### Search for a prescribed Young's modulus among crystals that contain indium

PET-OMAD-S calculations in UPET 0.3.1, one candidate at a time, are used to find which of 10 crystals that contain indium reaches a Young's modulus of 104 GPa within 2 GPa. From earlier calculations, the candidates have the following formation energies:

```json
[
  {"candidate": "Y3Sc2InAs6 (P3m1)", "formation energy (eV/atom)": -1.22},
  {"candidate": "GaIn4Sb3AsP (Cm)", "formation energy (eV/atom)": -0.12},
  {"candidate": "AlGaInAs3 (Cm)", "formation energy (eV/atom)": -0.30},
  {"candidate": "GaInSbP3 (P3m1)", "formation energy (eV/atom)": 0.05},
  {"candidate": "Al2InAs2P (I-4m2)", "formation energy (eV/atom)": -0.37},
  {"candidate": "Al2Ga3InP6 (P3m1)", "formation energy (eV/atom)": -0.40},
  {"candidate": "AlIn2Sb2N (I-4m2)", "formation energy (eV/atom)": 0.14},
  {"candidate": "ScTaIn2As2 (F222)", "formation energy (eV/atom)": -0.25},
  {"candidate": "Al3InP4 (P-43m)", "formation energy (eV/atom)": -0.47},
  {"candidate": "GaInTe2 (P4/mmm)", "formation energy (eV/atom)": -0.24}
]
```

The choice is guided by earlier results for crystals that contain indium: those with a higher formation energy mostly have a lower Young's modulus. The calculation begins with GaInSbP3 and yields 40 GPa. The value is too low. Al3InP4, with a lower formation energy (-0.47 eV/atom), gives 97 GPa. Since the value lies below the target, we turn to Y3Sc2InAs6, whose formation energy is lower at -1.22 eV/atom. It gives 104 GPa. This is the crystal sought, found after three runs.